The question is at which pressure the change in volume per atom of CuPt (R-3m) reaches -1.494 %, within 0.200 %. Calculations with MEAM in LAMMPS 22 Jul 2025 answer it. The calculations cover only the settings 3, 6, 9 and 12 GPa.

The search starts at 9 GPa. This gives -4.165 %. This lies below the target. To find the direction, a second run is made at 6 GPa. The result is -2.897 %. A linear estimate from the last two runs puts the target near 2.7 GPa. The closest available setting is 3 GPa, which gives -1.517 %. This is within the tolerance. The search ends here.